### Setting the minimum direct gap of Al2GaN3 (P3m1) through the biaxial strain in the (0001) plane

Which biaxial strain in the (0001) plane gives Al2GaN3 (P3m1) a minimum direct gap of 4.097 eV, within 0.005 eV? Runs with HSE06@PBE in GPAW 26.7.0 settle the question. The geometries used here had been relaxed with PBE. Calculations are available only at the following settings: -0.5, 0, +0.5 and +1 %.

The first run, at 0 %, gives 4.080 eV. This is too low, and one run does not show which way to go. A second run at +0.5 % gives 4.053 eV. Drawing a straight line through the last two results puts the target near −0.31 %. At −0.5 %, the nearest setting, the value is 4.106 eV. No available setting meets the target of 4.097 eV. The results for the neighbouring settings −0.5 % and 0 % bracket it, but neither lies within the tolerance. The closest is −0.5 %, with 4.106 eV. A straight line between the two results reaches the target at about −0.33 %.

The complete sequence of runs is summarised below.

```
strain (%)  minimum direct gap (eV)
0                             4.080
0.5                           4.053
−0.5                          4.106
```